The aim is to find the strain along a shortest lattice vector under uniaxial stress at which ReMoSe3S (single layer) has a work function of 4.41 eV (tolerance 0.01 eV). Calculations were run with LDA in GPAW 26.7.0. Before these calculations, all geometries had been optimised using PBEsol. The available settings are limited to -1.2, 0, +1.2 and +2.4 %.

A first calculation at 0 % returns 4.48 eV.

Being too high, the first result leaves the direction open. A second run at +2.4 % returns 4.41 eV.

That lies close enough to 4.41 eV, and the search stops after two runs.